Screening of crystals that contain copper by maximum zone-centre phonon frequency without LO shift

Target: maximum zone-centre phonon frequency without LO shift of 403.89 cm⁻¹, within 20.00 cm⁻¹, among 11 crystals that contain copper. Method PET-OMAD-S, program UPET, one candidate per run. The mean atomic mass, already known, is listed for each candidate:

| candidate | structure | mean atomic mass (u) |
|---|---|---|
| BaGaCuP2 | I-4m2 | 66.51 |
| GaCuO2 | P6_3/mmc | 41.32 |
| AlCu | WC type | 45.26 |
| Al4Cu11Ag | P-4m2 | 57.18 |
| In2Cu3Ge | Amm2 | 82.15 |
| TiTaCu2 | Heusler | 88.98 |
| Cu4BN2Cl | P4/mmm | 41.06 |
| CuRuMo2 | P4mm | 89.13 |
| CuAuPdSn2 | P3m1 | 120.87 |
| HfCu | Cm | 121.02 |
| Cu2HgGeTe4 | I-42m | 113.84 |

Previous results show that, for crystals that contain copper, the mean atomic masses and maximum zone-centre phonon frequencies without LO shift mostly move in opposite directions: a higher mean atomic mass goes with a lower maximum zone-centre phonon frequency without LO shift. The choice was made accordingly.

The first candidate is Al4Cu11Ag. Its maximum zone-centre phonon frequency without LO shift comes out as 281.04 cm⁻¹. Too low. Next is AlCu, whose mean atomic mass is lower (45.26 u). Result: 305.35 cm⁻¹. Since the result is too low, Cu4BN2Cl follows, its mean atomic mass being lower at 41.06 u. It gives 1409.83 cm⁻¹. The value exceeds the target. A higher mean atomic mass is chosen, that of GaCuO2 (41.32 u), giving 745.24 cm⁻¹. Result after four runs: the interval from 41.32 u to 45.26 u is indicated for the mean atomic mass, but no candidate left untried lies inside it. The nearest value was 305.35 cm⁻¹, found for AlCu. The search is recorded as ending without a match.